## Finding the biaxial strain in the (001) plane at which ZnCd2Te2S (Imm2) reaches a target density

Here the biaxial strain in the (001) plane is varied until the density of ZnCd2Te2S (Imm2) comes to 5.464 g/cm³, allowing 0.007 g/cm³ either way. Each run is a PET-OMat-S+D3(BJ) calculation in UPET 0.3.1. The set of settings is fixed at -2, -1, 0, +1 and +2 %, and runs outside that set are not possible.

The first calculation is at 0 % and yields 5.500 g/cm³. The value so far is too high. Since stretching a crystal usually lowers its density, the next setting to try is +1 %, which gives 5.465 g/cm³. This result is close enough to 5.464 g/cm³, and the search ends after two runs.